Which of 14 films that contain germanium has an ionisation energy of 7.06 eV, within 0.10 eV? I calculate the ionisation energy candidate by candidate with LDA in VASP. For the structures, I used those obtained earlier by relaxation with r2SCAN.

For each candidate the band gap is available from earlier calculations and is listed here.

| candidate | crystal structure | film | band gap (eV) |
|---|---|---|---|
| Al4GeO8(001) | C2/m | 22.7 Å | 2.2 |
| Si2Ge(100) | Imm2 | 7.8 Å, H-capped | 1.1 |
| Ge3N4(0001) | P6_3/m | 7.7 Å | 0.8 |
| Si3Ge4C(11-20) | P3m1 | 3.7 Å | 0.7 |
| Ge2BiSbTe5(010) | Cm | 9.1 Å | 0.2 |
| GeSn(100) | Pmna | 8.6 Å, H-capped | 0.5 |
| Ge2SnO6(001) | C2/c | 5.3 Å | 1.2 |
| SiGe3(11-20) | R3m | 7.9 Å, H-capped | 1.1 |
| HgGeS(11-20) | P3m1 | 8.9 Å | 0.6 |
| ThGeO4(001) | I4_1/a | 8.6 Å | 3.8 |
| GeSiC2(100) | P-4m2 | 11.0 Å, H-capped | 1.8 |
| SiGe(001) | C2/c | 9.6 Å, H-capped | 0.5 |
| GeO2(001) | P4_12_12 | 9.0 Å | 2.1 |
| Ge5C(11-20) | P3m1 | 3.8 Å | 0.4 |

Guide for the search: among films that contain germanium, earlier results show that a larger band gap mostly comes with a higher ionisation energy.

1. The first candidate is Si3Ge4C(11-20), which gives 5.04 eV.
2. Too low. The next candidate has a larger band gap: Al4GeO8(001) (2.2 eV). The result is 6.88 eV.
3. With the result below the target, I go to a larger band gap and calculate ThGeO4(001) (3.8 eV). It gives 7.06 eV.

This crystal is the one I was looking for, so the search ends here.